The aim is to find which of 12 crystals of space group P3m1 has an effective electron mass of 0.33 mₑ, within 0.01 mₑ. The effective electron mass is calculated with TASK in GPAW 26.7.0, one candidate at a time. The crystal structures were relaxed beforehand with PBE. Earlier calculations give the band gap of each candidate, listed below.

| candidate | band gap (eV) |
|---|---|
| Zn2CdSeS2 | 1.954 |
| Cd6TeSe2S3 | 1.139 |
| GaAlN2 | 4.012 |
| SiC | 2.429 |
| SnC | 1.177 |
| GeSiC2 | 2.371 |
| Si3PbC4 | 1.080 |
| MgZnSeS | 3.302 |
| Zn2HgSeS2 | 0.683 |
| SiSnC2 | 1.661 |
| SiPbC2 | 0.513 |
| Ga4As3P | 1.505 |

In crystals of space group P3m1, earlier results link a larger band gap mostly to a larger effective electron mass. This trend guides which candidate comes next.

We start with GeSiC2, which gives 0.31 mₑ. The result is too low. Next is SiC, whose band gap is larger (2.429 eV), giving 0.34 mₑ. This lies within tolerance, so this crystal is the one sought.